The target is a Grüneisen parameter of 1.422, within 0.009. The candidates are 10 crystals that contain sulfur. Each run uses LDA in VASP 6.6.1 on one candidate.

For each candidate, the shear modulus is already known from previous calculations. The table collects these values.

```
candidate,shear modulus (GPa)
K2S (antifluorite),11
Na2S (antifluorite),20
SrS (rock salt),37
K4SeS (P4/mmm),10
NaYS2 (R-3m),35
Li2S (antifluorite),36
CdZnS2 (P-4m2),26
BaS (rock salt),27
Ba2SeS (P4/mmm),26
MgS (rock salt),58
```

Among crystals that contain sulfur, a higher shear modulus mostly goes with a larger Grüneisen parameter. The search uses this to pick candidates.

1. The first candidate is MgS. Its Grüneisen parameter comes out as 1.629.
2. This result is too high. A crystal with a lower shear modulus is therefore next. This is SrS, with a shear modulus of 37 GPa. It gives 1.422.

The tolerance is met. The search ends after two runs.